Screening crystals of space group Pmm2 that contain copper for a specified shear modulus

Exercise: which of 11 crystals of space group Pmm2 that contain copper has a shear modulus of 91 GPa, within 3 GPa? The shear modulus is calculated with PBEsol in VASP, one candidate at a time.

Start from formation energy, known for each candidate from earlier calculations.

```
candidate,formation energy (eV/atom)
CuPtMo2,-0.0724
ScCuTeS,-0.9684
AlNi2Cu,-0.2748
AlCuRh2,-0.3976
AlCuRu2,-0.0515
CoNi2Cu,0.0628
TlCuSeS,-0.2181
YCuTeO,-1.4820
GaCu6Sb,-0.0248
InCuSeS,-0.4533
GaCuSeS,-0.5204
```

Guide: in earlier results for crystals of space group Pmm2 that contain copper, the shear modulus is mostly higher where the formation energy is higher.

1. We start with InCuSeS: 24 GPa.
2. Since the value is too low, CoNi2Cu follows, its formation energy being higher at 0.0628 eV/atom. It yields 91 GPa.

This is the crystal sought, found after two runs.